Screening of crystals that contain tantalum for a given Debye temperature

The question is which of 12 crystals that contain tantalum has a Debye temperature of 607.88 K, within 10.00 K. The Debye temperature is calculated for one candidate at a time with PET-OMAD-S in UPET.

The volume per atom of each candidate is known from earlier calculations and is listed below.

```
candidate	volume per atom (Å³)
TaCu3Te4 (P-43m)	25.244
TaNbV2O10 (P4)	13.248
Ta2Pd5Ir5 (P2/c)	14.673
Ta12Si2GeSn (Fm-3)	16.860
TaNbRh6 (P4/mmm)	14.195
TaSb2 (C2/m)	22.145
TaP (rock salt)	15.783
Ti2TaNbRu4 (P4/mmm)	14.849
TaVN2 (Imm2)	9.600
HfTa3C4 (Pm-3m)	11.201
ZrHf3Ta2N6 (C2)	11.063
TaSi2 (P6_422)	14.312
```

Earlier results show a trend for crystals that contain tantalum: those with a larger volume per atom mostly have a lower Debye temperature. Candidates are chosen with this in mind.

1. For TaP, the first candidate, the result is 319.65 K.
2. To bring the result up, a candidate with a smaller volume per atom is needed. The next calculation is for TaVN2, with a volume per atom of 9.600 Å³, and gives 684.74 K.
3. Joining the last two results by a straight line places the target near a volume per atom of 10.902 Å³. Among the candidates left, ZrHf3Ta2N6 (11.063 Å³) is the closest, and its calculation yields 490.49 K.

The search was closed after three runs. The range in which the sought volume per atom should lie, 9.600 Å³ to 11.063 Å³, was inferred from the accumulated results and the guiding rule. No untried candidate falls within it. The closest result was 684.74 K, obtained for TaVN2.